## Dependence of the transverse strain of SnS2 (CdI2 type) on the strain along [1-100] under uniaxial stress

This section determines the strain along [1-100] under uniaxial stress that brings the transverse strain of SnS2 (CdI2 type) to 0.26 %, to within 0.03 %, using r2SCAN+D3(BJ) as implemented in VASP 6.6.1. Calculations are available only at the settings -1, -0.5, +0.5 and +1 %.

A first calculation at +1 % gives a value of -0.26 %.

At this stage the value was too low. It is known that a crystal that is stretched in one direction usually shrinks across it. The search therefore turned to +0.5 %, and the result was -0.14 %.

From the last two runs, a linear estimate puts the target at roughly -1.17 %. At -1 %, the nearest setting available, the result is 0.27 %.

This meets the target of 0.26 % within the tolerance, and the search concludes after three runs.